**Screening crystals of space group P31c by their density**

Here is our question. Which of 8 crystals of space group P31c has a density of 3.927 g/cm³, within 0.060 g/cm³? We calculate the density for one candidate at a time, using r2SCAN in the unnamed code. The table below lists the mean atomic mass of every candidate. These values are already known.

```
candidate	mean atomic mass (u)
Si3As4	54.85
Ge3P4	48.83
Sn3N4	58.88
Ge3As4	73.94
Si3N4	20.04
Ge3Sb4	100.70
AlGa2In3As3P3	69.05
Ge3N4	39.13
```

Earlier work on crystals of space group P31c gives us a hint. If the mean atomic mass is higher, the density is mostly higher as well. We follow this hint when choosing.

The search starts at Ge3As4. There the density is 4.900 g/cm³. This result is too high. So we pick a crystal with a lower mean atomic mass. We choose Ge3P4, whose mean atomic mass is 48.83 u. It gives 3.678 g/cm³. A linear estimate from the last two results places the target near a mean atomic mass of 53.95 u. The closest remaining candidate is Si3As4, at 54.85 u, giving 3.912 g/cm³. Here we have found the crystal we were looking for. No more candidates need checking.